Finding a crystal with a given effective electron mass among crystals of space group Pm

The task was to identify, among 9 crystals of space group Pm, a crystal with an effective electron mass of 0.45 mₑ ± 0.01 mₑ. I calculated candidates one by one using r2SCAN in the unnamed code. Structural relaxation was done separately, with PBE, before these runs. Earlier calculations provide the minimum direct gap for all candidates. I list them here.

```json
[
  {"candidate": "Zn3CdO4", "minimum direct gap (eV)": 0.72},
  {"candidate": "Ge5SnN8", "minimum direct gap (eV)": 1.72},
  {"candidate": "BaMgSeO", "minimum direct gap (eV)": 2.42},
  {"candidate": "BaZnSeO", "minimum direct gap (eV)": 1.35},
  {"candidate": "BaSrTi2O6", "minimum direct gap (eV)": 2.84},
  {"candidate": "HfGe5N8", "minimum direct gap (eV)": 1.96},
  {"candidate": "ZnAl6SiN8", "minimum direct gap (eV)": 4.35},
  {"candidate": "Hg5PbS6", "minimum direct gap (eV)": 0.72},
  {"candidate": "BaCdSeO", "minimum direct gap (eV)": 0.73}
]
```

I guide the choice by a trend seen in earlier results for crystals of space group Pm: those with a larger minimum direct gap mostly have a larger effective electron mass.

Starting candidate: Ge5SnN8, result 0.21 mₑ.

Since the value falls short of the target, I took BaSrTi2O6, whose minimum direct gap is larger at 2.84 eV. The result was 0.91 mₑ.

The two latest results, joined by a straight line, point to a minimum direct gap of roughly 2.10 eV. I chose HfGe5N8, whose minimum direct gap of 1.96 eV is closest, and got 0.25 mₑ.

Linear estimate: minimum direct gap of about 2.23 eV. Nearest remaining candidate: BaMgSeO, 2.42 eV. Result: 0.45 mₑ.

That matches the target of 0.45 mₑ within the tolerance, so this is the crystal I was after.